Using optB86b-vdW as run in VASP 6.6.1, calculations are performed for Se2C (P4_2/mnm) at several values of the pressure until its minimum direct gap lies within 0.04 eV of 1.66 eV. All structures entering these calculations had previously been relaxed with HSE06+D3. The calculations are possible at the settings 0, 1, 2, 3 and 4 GPa and at no others.

The first calculation, at 0 GPa, gives 2.40 eV. With the first run at an extreme setting and its value too high, all remaining choices lay on one side. Of these, 2 GPa was taken next. Its result was 1.80 eV. Since the target has not yet been reached but the direction is correct, the next calculation goes further, to 3 GPa, and gives 1.66 eV. The value now agrees with the target of 1.66 eV within the tolerance, and the search is complete after three runs.

The runs discussed so far are summarised in the table below, which keeps the order in which they were performed.

| pressure (GPa) | minimum direct gap (eV) |
|---|---|
| 0 | 2.40 |
| 2 | 1.80 |
| 3 | 1.66 |